We look for the strain along [001] under uniaxial stress at which Al2AsP (P-4m2) has a minimum direct gap of 1.46 eV (to within 0.02 eV), using PBE in Elk. Structural relaxation was done separately, with LDA. Runs can be performed at -3, -1.5, 0, +1.5 and +3 %, but not at any intermediate setting.

Starting at 0 %, we obtain 1.43 eV. The result falls short of the target, and with one point the direction is unclear. At +1.5 % we obtain 1.47 eV.

This matches the target of 1.46 eV within the tolerance, so the search ends. An interpolation between runs places exactly 1.46 eV near +1.12 %.